Searching crystals that contain oxygen for a target mean nearest-neighbour distance

Using GPAW with PBE+D3(BJ), we calculate the mean nearest-neighbour distance of 16 crystals that contain oxygen one at a time, until one reaches 2.500 Å within 0.030 Å.

The candidates and their known mean atomic masses are as follows.

\begin{tabular}{lrr}
\hline
candidate & structure & mean atomic mass (u) \\
\hline
NiO2 & I4/m & 30.23 \\
VInSe2O2 & P-6m2 & 59.28 \\
MgZn2O3 & P3m1 & 33.84 \\
PbO & P4/nmm & 111.60 \\
Ta4Se7O & P3m1 & 107.72 \\
ZnCd2SnO4 & Pmm2 & 59.11 \\
ZrHfO4 & P-3m1 & 55.62 \\
YBiTeO2 & I4mm & 91.50 \\
MoO3 & Ama2 & 35.99 \\
ScInO3 & P3m1 & 41.55 \\
CdH2O2 & P-3m1 & 29.28 \\
Cu3AuO8 & Amm2 & 42.97 \\
LaAlO3 & cubic perovskite & 42.78 \\
MgO & wurtzite & 20.15 \\
AlGaO3 & R-3 & 28.94 \\
WMoS2O2 & P-6m2 & 62.65 \\
\hline
\end{tabular}

For crystals that contain oxygen, earlier results mostly pair a higher mean atomic mass with a larger mean nearest-neighbour distance. Candidates are picked with this in mind.

We start with ScInO3, which gives 2.059 Å. The value lies below the target. Next is WMoS2O2, whose mean atomic mass of 62.65 u is higher, and it gives 2.232 Å. A linear estimate based on the last two results gives a mean atomic mass of about 95.34 u. Of the remaining crystals, YBiTeO2 is closest at 91.50 u, and its result is 2.488 Å. That matches the target of 2.500 Å, and the search among crystals stops here.